### Indium-doped crystals: selection by change in volume per atom

The question addressed was which of 12 indium-doped crystals would have a change in volume per atom of 2.533 % with a tolerance of 0.080 %. Calculations with r2SCAN in the unnamed plane-wave code were performed on one candidate at a time.

For each candidate, the distance to the site's neighbours obtained in earlier calculations is listed in the table that follows.

| candidate | crystal structure | defect | mean distance to neighbours (Å) |
|---|---|---|---|
| HgReO3 | cubic perovskite | In-doped, cell of 40 atoms | 2.0927 |
| AlCo | CsCl type | In-doped, cell of 32 atoms | 2.5225 |
| BaLiAgGeSe4 | I-4 | In-doped, cell of 32 atoms | 2.5653 |
| AlCuHg2S4 | I-4 | In-doped, cell of 40 atoms | 2.5381 |
| Sc2Ge2O7 | C2/m | In-doped, cell of 33 atoms | 2.0102 |
| TaW2C | R-3m | In-doped, cell of 28 atoms | 2.9798 |
| Zn4Cd2Te3S3 | Cm | In-doped, cell of 36 atoms | 2.7102 |
| Zn2Cd2SeS3 | R3m | In-doped, cell of 32 atoms | 2.5597 |
| Zn3Ga2Se6 | R3 | In-doped, cell of 33 atoms | 2.7075 |
| MgZn4O5 | R3m | In-doped, cell of 30 atoms | 2.1006 |
| IrO2 | Pa-3 | In-doped, cell of 24 atoms | 2.1340 |
| TiRuO4 | Cmmm | In-doped, cell of 24 atoms | 2.1262 |

The choice of candidates was guided by earlier results for indium-doped crystals, in which the change in volume per atom was mostly smaller where the distance to the site's neighbours was larger.

In-doped MgZn4O5 was calculated first, and its change in volume per atom was found to be 2.839 %. To lower the result, a candidate with a larger distance to the site's neighbours was selected, namely In-doped IrO2 (2.1340 Å). It gave 2.547 %. With this result the search was complete, as the crystal met the target.